Calculations with PBEsol, run in the unnamed plane-wave code, can tell us at which biaxial strain in the plane normal to [001] the shortest interatomic distance of SnO (P4/nmm) comes to 2.203 Å, within a tolerance of 0.001 Å. It helps to keep in mind that the calculations cover just -2.87, -1.52, -1.36, -1.13, -0.82, -0.37, 0 and +0.28 %, and nothing beyond these settings.

At 0 %, the starting point, the result is 2.210 Å. It is known that stretching a crystal usually moves its atoms apart. Because the result obtained so far is too high, the next run uses -0.37 %, and it yields 2.207 Å. A straight line through the last two runs reaches the target at about -0.86 %. The nearest available setting is -0.82 %, which gives 2.203 Å. With this, the target of 2.203 Å is met within the tolerance, and no further runs are needed.